Locating the strain along [0001] under uniaxial stress at which Si6Ge9Sn (P3m1) attains a given volume per atom

We sought the strain along [0001] under uniaxial stress at which the volume per atom of Si6Ge9Sn (P3m1) reaches 23.132 Å³ to within 0.010 Å³, using PBE calculations in CP2K. Runs are available at -0.5, 0, +0.5 and +1 % and at no other settings.

The first calculation, at 0 %, gave 23.218 Å³.

The next setting, -0.5 %, was selected on physical grounds: the value so far was too high, and stretching a crystal usually gives it more volume. This run gave 23.135 Å³.

With this value inside the tolerance, the search was concluded.